At which share of Te replaced by Se does the Debye temperature of ZrTe (NiAs type) come to 348.17 K, within 3.00 K? Calculations with r2SCAN in the unnamed plane-wave code answer this. Runs are available only at the following settings: 0, 33.3, 50, 83.3 and 100 %.

The first run, at 100 %, gives 388.39 K. The extreme setting used first gave a value above the target, so the search continues on one side only, with 50 %. The result is 347.73 K. The target of 348.17 K is met within tolerance, and the search stops here. Interpolating between the runs places the exact value of 348.17 K near 50.5 %.